**Tuning the in-plane stress of Hf2TiNbN4 (R3m) by biaxial strain in the (0001) plane**

At which biaxial strain in the (0001) plane does Hf2TiNbN4 (R3m) have an in-plane stress of 6.863 GPa? Tolerance 0.700 GPa. Runs use PET-OMAD-S in UPET. The available settings are -2, -1, +1 and +2 %. Nothing in between can be run.

Started at -1 %. Result: -3.781 GPa.

The result is too low. From physics, more stretching needs more tensile stress. So the search goes to +2 %. It gives 6.422 GPa. That is within the tolerance. We stop here.